## Finding the strain along [001] under uniaxial stress at which MnCoNi6 (P4/mmm) reaches a chosen transverse strain

For MnCoNi6 (P4/mmm), the question is what strain along [001] under uniaxial stress gives a transverse strain of -0.453 %, within 0.060 %. Runs at different settings were calculated in MACE with MACE-MPA-0. Only a fixed set of settings is available for the runs, namely -2, -1, +1 and +2 %.

The first run, at +2 %, gives -0.630 %. Because a crystal that is stretched in one direction usually shrinks across it, and the value at this point is too low, it makes sense to move to -1 %. This run gave 0.347 %. From the last two runs, a straight line would reach the target near +1.5 %. Since the nearest available setting is +1 %, the next run uses it and gives -0.324 %. In the end, no setting meets the tolerance. The target of -0.453 % is bracketed by the neighbouring settings +1 % and +2 %, of which +1 % is closer, giving -0.324 %. If the result changes linearly between them, the target would be reached at about +1.4 %.

To make the steps easier to follow, every run described above is listed in the table below in the order it was made.

\begin{tabular}{lr}
\hline
strain (\%) & transverse strain (\%) \\
\hline
2 & -0.630 \\
-1 & 0.347 \\
1 & -0.324 \\
\hline
\end{tabular}